Finding the biaxial strain in its plane that sets the ionisation energy of GeS (single layer)

The ionisation energy of GeS (single layer) should come to 5.130 eV, give or take 0.007 eV. We vary the biaxial strain in its plane and compute the ionisation energy with PBE in VASP. The search is limited to -0.5, 0, +0.5 and +1 %. Runs at other settings are not possible.

The first run, at 0 %, gives 5.043 eV. The value is too low, but the direction is not yet known. A second run at +1 % gives 5.130 eV. That is close enough to 5.130 eV. The search stops after two runs.